### Pressure required for a given minimum direct gap in Li2TaNbO6 (P4/m)

Target: minimum direct gap of Li2TaNbO6 (P4/m) equal to 4.124 eV, within 0.009 eV. The pressure needed is found from HSE06@PBE calculations in GPAW. Relaxation of the structures had been done with PBE in advance. Only the settings 0, 5, 10 and 20 GPa are available for calculation.

A first run at 0 GPa gives 4.227 eV.
5 GPa was chosen next, because the first run, made at one end of the range, had given a value that was too high and left settings on only one side. It gave 4.178 eV.
The linear estimate is about 10.5 GPa. Nearest setting: 10 GPa. Result: 4.130 eV.
The value is within the tolerance, and the search was stopped here, after three runs.